Which of 12 crystals of three elements reaches an elastic constant C12 of 36.8 GPa, within 4.0 GPa? We answer this with PBE in SIESTA 5.4.2, calculating one candidate at a time. From earlier calculations, the mean nearest-neighbour distance of every candidate is known:

```
candidate  structure  mean nearest-neighbour distance (Å)
Sc3SnC         Pm-3m                                 2.46
GaAlAs2        P-4m2                                 2.49
AlAgSe2        I-42d                                 2.49
InAlSb2          R3m                                 2.74
AlInAs2          R3m                                 2.54
K5ICl4        P4/mmm                                 3.24
Li2LaGa      Heusler                                 2.99
TaNbN2           P-6                                 2.09
NaZnP         P4/nmm                                 2.67
NaLiS       P6_3/mmc                                 2.60
CoAuSe2          R3m                                 2.32
Li2SnN2        P-3m1                                 2.13
```

The search draws on a trend from earlier results: crystals of three elements with a larger mean nearest-neighbour distance mostly have a lower elastic constant C12.

For Sc3SnC, the first candidate, the calculation yields 41.4 GPa. Since the value is too high, we move to a larger mean nearest-neighbour distance and calculate AlAgSe2 (2.49 Å), which yields 51.3 GPa. With AlAgSe2, the value moves away from the target, which shows that the mean nearest-neighbour distance is not the only factor at work. To bring the value down, the next candidate is AlInAs2, with a larger mean nearest-neighbour distance of 2.54 Å. It gives 36.6 GPa. This crystal meets the target, and the search ends.